Finding a crystal with a target volume per atom among crystals of four elements

The task is to find, among 9 crystals of four elements, a crystal with a volume per atom of 23.28 Å³ within 0.60 Å³. We calculate one candidate after another with rev-vdW-DF2, using VASP 6.6.1.

Before the search, we collect the known mean atomic mass of every candidate in a table.

\begin{tabular}{lr}
\hline
candidate & mean atomic mass (u) \\
\hline
GeSnTeSe (R3m) & 99 \\
MoSnTeSe3 (P3m1) & 97 \\
ZrMoTeSe3 (P3m1) & 92 \\
YAlBN3 (Cmcm) & 28 \\
Hf2Si2SeS (P4mm) & 87 \\
ZrMo3Te3Se5 (P3m1) & 96 \\
GaB5AsN5 (P3m1) & 22 \\
ZrTaTeSe3 (P3m1) & 106 \\
Sn5TeSe8S (P3m1) & 92 \\
\hline
\end{tabular}

Earlier results show a trend for crystals of four elements. When their mean atomic mass is higher, their volume per atom is mostly larger as well, so I let this guide the choice.

1. For the first candidate, GaB5AsN5, we obtain 9.53 Å³.
2. To raise the result, we look for a crystal with a higher mean atomic mass. Hf2Si2SeS, at 87 u, gives 17.31 Å³.
3. With the result below the target, we turn to a higher mean atomic mass. The candidate GeSnTeSe has a mean atomic mass of 99 u and gives 27.65 Å³.
4. With the result above the target, we turn to a lower mean atomic mass. The candidate ZrMoTeSe3 has a mean atomic mass of 92 u and gives 23.55 Å³.

The result falls within the tolerance, so this is the crystal the search is after.